I sought the share of Ag replaced by Cu at which the mean nearest-neighbour distance of Ag4SO (P-43m) comes to 1.9646 Å with a tolerance of 0.0050 Å, running r2SCAN calculations in the unnamed code at several settings. The available data are limited to the settings 0, 25, 50, 75 and 100 %.

The run at 0 %, with which I began, gives 2.1110 Å. I began at one end of the range of settings, and the result there was too high. All remaining candidates lie on the opposite side, so the second run uses 25 %. It gives 1.9983 Å. Since the last change brought the value closer but not close enough, I went further, to 50 %, where the result is 1.9655 Å. This lies within the tolerance of the target, so I end the search here, after three runs.